## How to screen crystals of space group Pmm2 for a target mean nearest-neighbour distance

Here we look for a crystal with a mean nearest-neighbour distance of 2.193 Å, within 0.040 Å, among 11 crystals of space group Pmm2. One candidate at a time is calculated with PET-OMAD-S using UPET. To guide the choice, the table below gives the known mean atomic mass for every candidate.

```
candidate,mean atomic mass (u)
Mg2Hg2Te2SeS,102.00
Ag5PdSn2,110.40
HfNbSiGe,93.03
TiNbSiGe,60.37
ZrNbSiGe,71.21
TaNbO5,50.55
Al2B2PN3,18.57
Zn2Cd3Pt3,131.65
Al2In2P3N,48.82
HfTi3Si2Ge2,65.44
Si7Ge5,46.65
```

For crystals of space group Pmm2, earlier results show a common pattern: when the mean atomic mass is higher, the mean nearest-neighbour distance is mostly larger as well. Let's use that to pick candidates. As a first try, HfNbSiGe gives 2.636 Å. The value lies above the target. A crystal with a lower mean atomic mass is therefore next: Al2In2P3N, whose mean atomic mass is 48.82 u. It gives 2.206 Å. This is the crystal we were looking for, so the search is finished.